Among 9 crystals that contain gallium, one is wanted with a formation energy of -0.9443 eV/atom, give or take 0.0500 eV/atom. The formation energy comes from LDA calculations in CP2K, run for one candidate at a time.

The mean nearest-neighbour distance of each candidate comes from earlier calculations and is collected in the following table.

\begin{tabular}{lrr}
\hline
candidate & structure & mean nearest-neighbour distance (Å) \\
\hline
Ga8As5P3 & Amm2 & 2.38 \\
GaIn2N3 & Imm2 & 2.01 \\
Mg6GaSn & P4/mmm & 3.05 \\
GaInAsN & Pm & 2.17 \\
Ga2SbAs & R3m & 2.49 \\
GaHO2 & Pnnm & 1.40 \\
AlGa2In3Sb6 & Cm & 2.69 \\
GaIn2Bi2P & I-4m2 & 2.64 \\
Ga4O3 & P2\_1/m & 2.04 \\
\hline
\end{tabular}

Earlier results for crystals that contain gallium show that those with a larger mean nearest-neighbour distance mostly have a higher formation energy, which helps guide the choice.

The search starts with GaInAsN, which gives -0.1096 eV/atom. That is above the target. Next comes GaHO2, with a smaller mean nearest-neighbour distance of 1.40 Å, and it gives -1.8953 eV/atom. The value falls short, so the search turns to Ga4O3, whose mean nearest-neighbour distance is larger at 2.04 Å. Its result is -1.2351 eV/atom. Here the search comes to an end. Going by the rule that guided it and the results in hand, the crystal being sought would have a mean nearest-neighbour distance between 2.04 Å and 2.17 Å. None of the candidates still untried falls there. For reference, the closest result was -1.2351 eV/atom, obtained for Ga4O3.